At which biaxial strain in the (001) plane does the minimum optical phonon frequency of CaF2 (fluorite) reach 215 cm⁻¹, within 2 cm⁻¹? Calculations with PBE in Quantum ESPRESSO 7.5 are used to find out. For this, the options are -1, 0, +1 and +2 %, with nothing outside that list.

We start at -1 %, which gives 236 cm⁻¹.

Run one used an extreme setting, and its value was too high. That leaves settings on one side only, and +1 % comes next, giving 216 cm⁻¹. This is close enough to 215 cm⁻¹, and the search ends.